Calculations with MACE at the MACE-MPA-0 level are employed to determine the share of Ti replaced by Zr at which the lattice parameter c of Ti2CuAu (P4mm) equals 6.19 Å within 0.01 Å. Only the settings 0, 6.25, 12.5 and 25 % are accessible to the calculations, which restricts the comparison to these points.

The first run, at 0 %, gives 6.09 Å. A value that is too low at the very end of the range leaves only the settings on one side to be tried, and the search accordingly moved to 12.5 %, where the result was 6.14 Å. Linear estimation from the two most recent results places the target near 25.0 %. The closest setting on offer is 25 %, where the result is 6.19 Å. Since this meets the target of 6.19 Å within the tolerance, the search ended here, having required three runs in all.